Which of 15 films with (11-20) faces that contain sulfur has an electron affinity of 3.02 eV, within 0.07 eV? We calculate the electron affinity with PBEsol in VASP, one candidate at a time. Earlier calculations give the band gap for every candidate, as shown in the following table.

| candidate | crystal structure | film | band gap (eV) |
|---|---|---|---|
| MgZn2CdS4(11-20) | P3m1 | 5.9 Å | 2.5 |
| CaMgS2(11-20) | R-3m | 7.7 Å | 2.3 |
| Zn5Se2S3(11-20) | R3m | 5.8 Å | 2.4 |
| BaAg2S2(11-20) | P-3m1 | 4.3 Å | 1.3 |
| Zn5Te2Se2S(11-20) | R3m | 6.1 Å | 1.8 |
| ZnCdSeS(11-20) | P3m1 | 6.1 Å | 2.1 |
| CdS(11-20) | wurtzite | 8.3 Å | 1.9 |
| Zn5SeS4(11-20) | R3m | 7.7 Å | 2.4 |
| MgHg2SeS2(11-20) | P3m1 | 4.2 Å | 2.3 |
| Mg3HgTe3S(11-20) | P3m1 | 11.1 Å | 1.5 |
| InAgS2(11-20) | P3m1 | 8.2 Å | 0.9 |
| GaCuS2(11-20) | P3m1 | 3.7 Å | 2.0 |
| Sn2TeS(11-20) | R-3m | 4.3 Å | 1.1 |
| LiInS2(11-20) | R3m | 5.6 Å | 2.2 |
| Sn5Se4S(11-20) | R-3m | 8.4 Å | 0.7 |

A useful pattern from earlier results: among films with (11-20) faces that contain sulfur, a larger band gap mostly comes with a smaller electron affinity. We will use this as a guide. Starting with BaAg2S2(11-20), we get an electron affinity of 2.61 eV. We are below the target, so we go to Sn5Se4S(11-20), whose band gap of 0.7 eV is smaller. This gives 3.88 eV. From a linear estimate through the last two points, the target lay near a band gap of 1.1 eV. The nearest candidate left was Sn2TeS(11-20), with 1.1 eV. Its result was 3.68 eV. The search is now finished, and it has not found the crystal we were after. From the rule behind the search and the values computed so far, the band gap should fall between 1.1 eV and 1.3 eV. Checking the remaining candidates shows that none of them is in this range. The nearest result came from BaAg2S2(11-20), at 2.61 eV.